Target for this search: a strain normal to the plane of 0.5 % for Al2GaInO6 (R3), within 0.1 %, set by choosing the biaxial strain in the (0001) plane. The runs are done with PET-OMat-S in UPET 0.3.1. For now, the runs are limited to the settings -1.6, -0.8, +0.8 and +1.6 %.

The first run, at +0.8 %, gives -0.5 %. The value so far is too low. Because a crystal that is stretched in a plane usually gets thinner across it, the next run uses -1.6 %, which gives 1.1 %. The linear estimate through the last two points is about -0.70 %. At -0.8 %, the nearest setting available, the result is 0.5 %. That is close enough to 0.5 %, and the search stops after three runs.

For reference, all runs carried out so far are collected here in the order they were made.

```json
[
  {"strain (%)": 0.8, "normal strain (%)": -0.5},
  {"strain (%)": -1.6, "normal strain (%)": 1.1},
  {"strain (%)": -0.8, "normal strain (%)": 0.5}
]
```